This study addressed the pressure required for a mean nearest-neighbour distance of 2.7096 Å in FePt3 (P4/mmm), within 0.0010 Å. The mean nearest-neighbour distance was calculated with PBEsol using VASP. Only the settings 0, 1.5, 3, 4.5 and 6 GPa were available for the calculations.

The search began at 6 GPa, which gave 2.6998 Å.

The value obtained so far was too low. Since pressure usually brings the atoms closer together, the search moved to 3 GPa, which gave 2.7092 Å.

The result was accordingly accepted as matching the target of 2.7096 Å, and the search was stopped.